Among 8 crystals with the rutile structure, the goal is an electronic permittivity of 3.196, within 0.100. Candidates are calculated individually with PBEsol using Quantum ESPRESSO 7.5. Here is the band gap for each candidate, taken from earlier calculations:

| candidate | band gap (eV) |
|---|---|
| ZnF2 | 3.4 |
| CaCl2 | 5.2 |
| MgC2 | 2.3 |
| MgF2 | 6.9 |
| BeF2 | 9.0 |
| ZrO2 | 3.6 |
| SnF2 | 2.5 |
| PbBr2 | 2.4 |

Among crystals with the rutile structure, the earlier results show a trend: a larger band gap mostly comes with a lower electronic permittivity. This tells us where to look.

The first candidate, ZnF2, gives 2.582.

That falls short, so the next candidate is MgC2, with a smaller band gap of 2.3 eV. Its result is 4.302.

From a straight line through the two most recent results, the target should sit at a band gap of about 3.0 eV. The best match left is SnF2 at 2.5 eV, giving 3.746.

To sum up the three runs: the results and the search rule point to a band gap somewhere between 2.5 eV and 3.4 eV for the crystal we want. Looking through the candidates not yet tried, none has a band gap in that interval. The best result so far remains 3.746, for SnF2.